In this example we had 8 crystals of space group Pm that contain arsenic and wanted to find one with a bulk modulus of 49.1 GPa, within 0.8 GPa. We calculated the bulk modulus with PET-OMat-S in UPET 0.3.1, one candidate at a time.

We began by looking up the mean nearest-neighbour distance of each candidate, which earlier calculations had already provided. These values are collected here.

```
candidate      mean nearest-neighbour distance (Å)
Ga2In2SbAs3                                   2.57
Al2Ga7InAs10                                  2.49
AlInAsP                                       2.47
Al5GaAs5P                                     2.45
AlGaIn2Sb2As2                                 2.61
Mn3WAs2P2                                     2.37
Ga3SbAsP                                      2.46
Al5GaSb2As3P                                  2.50
```

Our choice was guided by earlier results for crystals of space group Pm that contain arsenic. In those, a larger mean nearest-neighbour distance had mostly come with a lower bulk modulus.

We began with AlInAsP and obtained a bulk modulus of 63.4 GPa.

The result was above the target. We therefore picked Al5GaSb2As3P, with a larger mean nearest-neighbour distance of 2.50 Å, and got 60.3 GPa.

We drew a straight line through the last two results. It reached the target at a mean nearest-neighbour distance of about 2.61 Å, so we took AlGaIn2Sb2As2, the closest remaining candidate at 2.61 Å. It gave 45.5 GPa.

Using a linear estimate from the last two results, we expected the target at a mean nearest-neighbour distance of about 2.58 Å. Among the remaining candidates, Ga2In2SbAs3 was nearest, at 2.57 Å. It gave 49.0 GPa.

The value lay within the tolerance, so this crystal was the one, and the search was complete after four runs.